Which biaxial strain in the (001) plane gives ZrSiS (P4/nmm) a minimum optical phonon frequency of 137.80 cm⁻¹? A deviation of up to 0.70 cm⁻¹ is accepted. The minimum optical phonon frequency is calculated with PBEsol in GPAW 26.7.0. The choice of setting is limited to -2.4, -1.2, 0, +1.2 and +2.4 %.

Start at 0 %. This gives 131.08 cm⁻¹. This is too low. With a single run the direction is unknown, so we test -1.2 % and get 135.59 cm⁻¹.

The value moved toward the target but did not reach it. A run further on, at -2.4 %, gives 138.08 cm⁻¹. This is within the tolerance. The search ends.